The task is to find which of 13 crystals that contain sodium has a bulk modulus of 59.74 GPa, to within 5.00 GPa. Calculations with PBE in the unnamed code give the bulk modulus of one candidate at a time.

Earlier calculations give the volume per atom of each candidate, as the table below lists.

| candidate | structure | volume per atom (Å³) |
|---|---|---|
| NaTaO3 | R-3 | 13.3 |
| NaLi3H8Cl4O4 | C2/m | 12.4 |
| NaSc3HgSb2As2 | Cmm2 | 30.5 |
| NaYZr2O6 | Fm-3m | 14.0 |
| Na3Li5Se4 | P-43m | 21.6 |
| NaCuO2 | C2/m | 12.2 |
| Na12CuAgAu2O8 | Amm2 | 18.3 |
| Na4LiF5 | I4/mmm | 12.2 |
| NaLiAg2O2 | C2/c | 14.8 |
| Na2LiTlTe3 | P4/mmm | 34.4 |
| Na3SI | Pm-3m | 30.2 |
| NaLaZr2O6 | Cmmm | 13.9 |
| Na6AgAuO4 | Cmmm | 18.6 |

Among crystals that contain sodium, a larger volume per atom mostly goes with a lower bulk modulus, as earlier results show. The search uses this to pick candidates.

1. The search starts with NaLi3H8Cl4O4, whose bulk modulus comes out at 23.58 GPa.
2. To raise the result, the next candidate is NaCuO2, whose volume per atom of 12.2 Å³ is smaller. It gives 63.20 GPa.

This crystal is the one the search looks for, so the search ends.